**Setting the electronic permittivity of SrTe (rock salt) through the choice of strain along [001] under uniaxial stress**

Calculations with PBE in VASP 6.6.1 determine at which strain along [001] under uniaxial stress the electronic permittivity of SrTe (rock salt) reaches 5.92 within 0.01. The accessible settings are limited to -2.4, -1.2, 0, +1.2 and +2.4 %.

Starting at -1.2 %, the result is 5.97.

This exceeds the target, and a single point does not show which way to move. A run at +1.2 % gives 5.92. The result matches the target of 5.92 within tolerance, and no further runs are needed.